Among 11 crystals that contain silicon, we look for one whose bulk modulus equals 39 GPa within 6 GPa. UPET calculates the bulk modulus at the PET-MAD-S 1.6 level for one candidate at a time.

The following table gives the volume per atom of the candidates, taken from earlier calculations.

```json
[
  {"candidate": "Ba2MgInSiGe", "structure": "Cm", "volume per atom (Å³)": 30.9},
  {"candidate": "YNi2Si2", "structure": "I4/mmm", "volume per atom (Å³)": 14.8},
  {"candidate": "Pt2SiSn", "structure": "Pmc2_1", "volume per atom (Å³)": 17.8},
  {"candidate": "Si4GePb", "structure": "P3m1", "volume per atom (Å³)": 23.7},
  {"candidate": "Si5Ge3PbC3", "structure": "Cm", "volume per atom (Å³)": 16.6},
  {"candidate": "Si3GeC2", "structure": "Cm", "volume per atom (Å³)": 13.1},
  {"candidate": "Sr6SiSN2", "structure": "P4/mmm", "volume per atom (Å³)": 26.3},
  {"candidate": "HfTiSiC", "structure": "Pmc2_1", "volume per atom (Å³)": 13.1},
  {"candidate": "Si3N4", "structure": "P31c", "volume per atom (Å³)": 10.4},
  {"candidate": "NbSiC2", "structure": "P3m1", "volume per atom (Å³)": 12.3},
  {"candidate": "Ti3VSi8", "structure": "Amm2", "volume per atom (Å³)": 13.7}
]
```

The choice draws on earlier results for crystals that contain silicon: where the volume per atom is larger, the bulk modulus is mostly lower. We start with Pt2SiSn, which gives 85 GPa. The result exceeds the target. We move to a larger volume per atom and take Sr6SiSN2 (26.3 Å³), which yields 52 GPa. Fitting a straight line to the last two points gives a volume per atom of roughly 29.6 Å³. Of the remaining crystals, Ba2MgInSiGe comes closest at 30.9 Å³. It yields 39 GPa. That result matches the target within the tolerance, and this crystal is the one the search looks for.